At which pressure does the mean nearest-neighbour distance of Cs4I3Br (Im-3m) reach 3.98 Å, within 0.02 Å? I ran PBE calculations in VASP 6.6.1 to find out. The runs are limited to the following settings: 0, 1.5, 3 and 6 GPa.

At 1.5 GPa the result is 3.85 Å. Pressure usually brings the atoms closer together. Given that the value is too low, 0 GPa is the sensible next setting, and it gives 3.99 Å. Good enough. The search ends here, after two runs in total.